## Matching a target band gap of LiInO2 (I4_1/amd) through adjustment of the biaxial strain in the (001) plane

Calculations with PBE+D3(BJ) in GPAW are used to find the biaxial strain in the (001) plane at which the band gap of LiInO2 (I4_1/amd) matches 1.897 eV, with a tolerance of 0.009 eV. The crystal structures used in these calculations had previously been relaxed with PBEsol. Runs were possible at -3.6, -2.4, -1.2 and 0 % only, and the discussion below is confined to these settings.

A first run is made at 0 %, yielding 2.010 eV. With the initial run placed at the end of the range and its result lying above the target, every remaining candidate setting lies on a single side. Of these, -2.4 % is taken next, and it gives 1.902 eV. This lies within the tolerance, and the search therefore ends after two runs.